Determination of the biaxial strain in the (0001) plane at which InSb (wurtzite) attains a specified maximum zone-centre phonon frequency without LO shift

The aim is a maximum zone-centre phonon frequency without LO shift of 184.1 cm⁻¹ (tolerance 0.4 cm⁻¹) for InSb (wurtzite), to be reached by adjusting the biaxial strain in the (0001) plane. All runs are carried out with MACE at the MACE-MPA-0+D3(BJ) level. No settings other than -1.6, -0.8, 0, +0.8 and +1.6 % are available for runs.

Starting at +0.8 %, the calculation yields 180.0 cm⁻¹. As the result is too low and a single run does not indicate the direction, a second calculation is performed at -0.8 %, yielding 184.3 cm⁻¹. The result agrees with the target, 184.1 cm⁻¹, to within the tolerance. The search is therefore stopped. Interpolating between the runs, a value of exactly 184.1 cm⁻¹ is expected at about -0.726 %.